## Locating a chosen density of states near the Fermi level among films that contain tungsten

Among 12 films that contain tungsten, we seek one with a density of states near the Fermi level of 0.508 states/eV per atom within 0.020 states/eV per atom. The calculations use r2SCAN as implemented in the unnamed plane-wave code, one candidate at a time.

Previous calculations provide the mean nearest-neighbour distance for all candidates. The table below collects them.

| candidate | crystal structure | film | mean nearest-neighbour distance (Å) |
|---|---|---|---|
| W4Mo(0001) | R-3m | 18.2 Å | 2.65 |
| W2MoSi4Ge2(100) | Fmm2 | 6.9 Å | 2.54 |
| Ta3WMo2(010) | Amm2 | 8.0 Å | 2.59 |
| WN(11-20) | WC type | 7.2 Å | 2.13 |
| TiW2(010) | Cmmm | 13.5 Å | 2.68 |
| W2SiC(11-20) | P-6m2 | 5.9 Å | 2.17 |
| AlWO4(010) | P2_1/c | 6.8 Å | 1.84 |
| Zr3PtRuW2Si2(010) | – | 12 Å, Pt at the surface | 2.59 |
| W2C(010) | Pbcn | 12.1 Å | 2.08 |
| NbW2CN2(100) | C2 | 9.1 Å | 2.11 |
| ThWB4(010) | Cmmm | 9.6 Å | 2.04 |
| NbW2Mo3(100) | C2/m | 14.2 Å | 2.68 |

Earlier results for films that contain tungsten show that a larger mean nearest-neighbour distance mostly goes with a higher density of states near the Fermi level. This trend guides the choice of candidates.

W2MoSi4Ge2(100) is calculated first. The result is 0.632 states/eV per atom. Since the value is above the target, we try WN(11-20), with a smaller mean nearest-neighbour distance of 2.13 Å. This gives 0.517 states/eV per atom. The target, 0.508 states/eV per atom, is thus met by this crystal. In total the search took two runs.